In this exercise, the biaxial strain in the (11-20) plane is varied until the strain normal to the plane of PtSb (NiAs type) lies within 0.20 % of 2.38 %. The strain normal to the plane is calculated with PBE in VASP. You may choose from -2, -1, +1 and +2 %, and no other settings are possible.

At +1 %, the first run gives −1.23 %. So far the result is too low, and it is known that a crystal that is stretched in a plane usually gets thinner across it. The search therefore continues with −1 % and obtains 1.17 %. Taking a straight line through the last two points, the target falls at about −2.0 %. Running at the nearest setting, −2 %, gives 2.38 %. With this, the result is within the tolerance and we stop after three runs.

The table below lists every run described above, in the order in which they were made.

```
strain (%),normal strain (%)
1,-1.23
-1,1.17
-2,2.38
```